I need the strain along [100] under uniaxial stress at which HfTiSe4 (Cmmm) has a density of 6.038 g/cm³, with a tolerance of 0.010 g/cm³. To find it I ran r2SCAN calculations in VASP at several settings. Only the following settings can be run: 0, +1.5, +3 and +4.5 %.

My first setting was 0 %, which gives 6.164 g/cm³.

The value so far is too high. Since stretching a crystal usually lowers its density, I moved to +1.5 %, which gave 6.101 g/cm³.

A straight line through the last two runs reaches the target at about +3.0 %. The nearest available setting is +3 %, which gives 6.037 g/cm³.

That meets the target within tolerance. I ended the search after three runs.